My question here is simple: what biaxial strain in the (0001) plane brings the band gap of Li8GeO6 (R-3) to 4.34 eV, give or take 0.01 eV? To find out, I ran PBE calculations in GPAW 26.7.0. I used crystal structures that had already been relaxed with PBEsol. The settings available to me were limited to -0.8, 0, +0.8 and +1.6 %.

My first run, at +1.6 %, gives 4.11 eV.

Because I had started at an extreme setting and fallen short, there was only one direction left to go. I moved to +0.8 % and obtained 4.20 eV.

A straight line through the last two runs reaches the target at about −0.44 %. The nearest setting available is −0.8 %, and it gives 4.34 eV.

This is within the tolerance, so the search is over.

The table below lists every run I have just described, in the order in which I carried them out.

```
strain (%)  band gap (eV)
1.6                  4.11
0.8                  4.20
−0.8                 4.34
```